The target is a bulk modulus of 257.3 GPa, within 6.0 GPa. There are 11 crystals of space group P2/m to choose from. Each is calculated in turn with PET-OMat-S in UPET 0.3.1.

The table below shows the volume per atom for each candidate. The values come from earlier calculations.

```
candidate	volume per atom (Å³)
ScGaInBN4	13.44
LaAlAu3Si	19.86
FeNiPdPt	13.14
AlCo3Ni4	11.07
Hf5TiN6	11.37
ZrHfN2	11.90
Cd3Ni4Ge3	16.08
HfTiN2	10.75
CoNiCuAgSn4	19.26
HfTa2N3	11.07
Co4NiCu2Ir	11.70
```

We choose candidates using a trend in earlier results for crystals of space group P2/m. In these, the bulk modulus is mostly lower when the volume per atom is larger.

Cd3Ni4Ge3 is the first candidate. It gives 99.9 GPa. The result is below the target. The next choice is HfTiN2, with a smaller volume per atom of 10.75 Å³. It gives 253.1 GPa. This is the crystal we were looking for. No more candidates are needed.